The minimum direct gap of crystals of three elements: finding a match to a target

One at a time, 10 crystals of three elements are calculated with revTPSS in VASP until one has a minimum direct gap of 0.77 eV, within 0.07 eV. All structures had first been relaxed, using HSE06. Each candidate comes with a known mean atomic mass, listed below.

```
candidate  structure  mean atomic mass (u)
CdPb5S6         C2/m                 111.7
MgGeO3           R-3                  29.0
MgGeS3           R-3                  38.6
YCuS2           R-3m                  54.1
Mg6Te5Se        C2/m                  71.9
Ca4Bi2O       I4/mmm                  84.9
CdGeP2         I-42d                  61.7
CuBSe2         I-42d                  58.1
ZnGeO3           R-3                  37.2
Ag2GeS3       Cmc2_1                  64.1
```

In earlier results for crystals of three elements, mean atomic mass and minimum direct gap mostly move in opposite directions, a higher mean atomic mass coming with lower values of minimum direct gap. The next candidate is chosen accordingly.

The first result, for Ag2GeS3, is 0.94 eV. The value is too high, so Mg6Te5Se is tried next for its higher mean atomic mass of 71.9 u. It gives 0.76 eV. Being close enough to 0.77 eV, this crystal ends the search.